At which biaxial strain in the (001) plane does the density of ZrTeS2 (Pm) come to 4.77 g/cm³, within 0.01 g/cm³? We settle this by calculations with r2SCAN+D3(BJ) in VASP. Calculations are available only at the following settings: 0, +1, +2 and +3 %.

We begin at 0 % and obtain 4.89 g/cm³. With the result too high, we can rely on a simple physical fact: stretching a crystal usually lowers its density. The setting that this suggests next is +1 %, and it gives 4.83 g/cm³. The last two runs, joined by a straight line, suggest about +2.0 %. We therefore try +2 %, the nearest available setting, which gives 4.77 g/cm³. This is close enough to 4.77 g/cm³ to end the search, which took three runs in total.